The task is set for GaAlP2 (P3m1). At which strain along [0001] under uniaxial stress does its electronic permittivity come to 9.489, within 0.006? Calculations with LDA in VASP are used to answer this. Runs are possible only at -1.5, 0, +1.5 and +3 %.

At 0 %, a first value of 9.448 is obtained. Too low a value is obtained. One run does not show the direction. A second run is therefore made at −1.5 %, with 9.439. The direction was wrong. A run on the other side, at +3 %, gives 9.556. Between 0 % and +3 %, the target is crossed. Next, +1.5 % is chosen. The result is 9.487. The result is close enough to 9.489, and the search is complete.